The target is a density of 5.200 g/cm³, with a tolerance of 0.200 g/cm³, among 10 crystals of the WC type. Each candidate is calculated separately with r2SCAN+D3(BJ) in GPAW.

The following list gives the mean atomic mass of each candidate, known in advance.

| candidate | mean atomic mass (u) |
|---|---|
| ZnCd | 88.9 |
| CdSe | 95.7 |
| ZnHg | 133.0 |
| AlAg | 67.4 |
| SiC | 20.0 |
| GeC | 42.3 |
| AlN | 20.5 |
| BN | 12.4 |
| AlP | 29.0 |
| CdS | 72.2 |

In earlier results for crystals of the WC type, the mean atomic mass and the density mostly rise together. A higher mean atomic mass therefore points to a higher density, and that guides the choice.

1. First up is ZnCd. Its density comes out at 8.433 g/cm³.
2. The last result lies above the target. Going to a lower mean atomic mass, the choice is AlP with 29.0 u, giving 2.938 g/cm³.
3. The straight line through the two most recent results crosses the target at a mean atomic mass of about 53.7 u. GeC, at 42.3 u, is the closest candidate left and gives 6.438 g/cm³.

After three runs, the search ends without a match. Going by the results so far and the rule that guided the search, the crystal we want should have a mean atomic mass between 29.0 u and 42.3 u, but none of the untried candidates falls in that window. The closest result was that of GeC, at 6.438 g/cm³.